### Finding a target Debye temperature among crystals of space group P4mm

Among 11 crystals of space group P4mm, which one has a Debye temperature of 349.0 K to within 10.0 K? We calculate the Debye temperature with PBEsol in VASP 6.6.1, taking one candidate at a time.

The table below lists the mean nearest-neighbour distance of each candidate, as known from earlier calculations.

| candidate | mean nearest-neighbour distance (Å) |
|---|---|
| Al3CoNiPt | 2.4970 |
| TiAlNiRu | 2.5533 |
| CsNbO3 | 2.1049 |
| NaLiAg2Se2 | 2.7672 |
| TaAlCoRu | 2.5870 |
| BaTaNO2 | 2.1334 |
| MnFeNiPt | 2.5278 |
| Ti2CuAu | 2.6603 |
| Ba2TiPbO6 | 2.1409 |
| Nb2Si2CN | 2.0538 |
| Al4CoRh2Ru | 2.5274 |

The search is guided by a trend seen in earlier results for crystals of space group P4mm, namely that those with a larger mean nearest-neighbour distance mostly have a lower Debye temperature.

We begin with BaTaNO2, whose Debye temperature comes out at 461.2 K. We are above the target, so a crystal with a larger mean nearest-neighbour distance comes next. For Al3CoNiPt, with 2.4970 Å, the value is 421.0 K. To bring the value down, the next candidate is Ti2CuAu, with a larger mean nearest-neighbour distance, namely 2.6603 Å. Its result is 360.4 K. Drawing a straight line through the last two results, we expect the target near a mean nearest-neighbour distance of 2.6910 Å. The closest remaining candidate is NaLiAg2Se2 (2.7672 Å), which yields 198.3 K. The outcome of this search is negative. Judging from the values already obtained and from the rule that guided the choice of candidates, the crystal sought would have a mean nearest-neighbour distance somewhere between 2.6603 Å and 2.7672 Å. Among the candidates not yet tried, there is none in this range. The closest value we obtained was 360.4 K, for Ti2CuAu.